At which biaxial strain in the (001) plane does the volume per atom of Si7Sn5 (Cm) come to 26.04 Å³, within 0.08 Å³? I settle this with PBEsol calculations in the unnamed code. I can run the calculations only at the following settings: -1, 0, +1 and +2 %.

I start at 0 %. The result is 25.46 Å³. The result so far is too low. Since stretching a crystal usually gives it more volume, I move to +2 %, which gives 26.22 Å³. The results at 0 % and +2 % bracket the target. Next I take +1 %, between the two, with a result of 25.83 Å³. I stop here with no setting inside the tolerance. The results for the adjacent settings +1 % and +2 % lie on either side of 26.04 Å³. Of these, +2 % comes closer, at 26.22 Å³. Interpolating linearly between them, I would expect the target at about +1.5 %.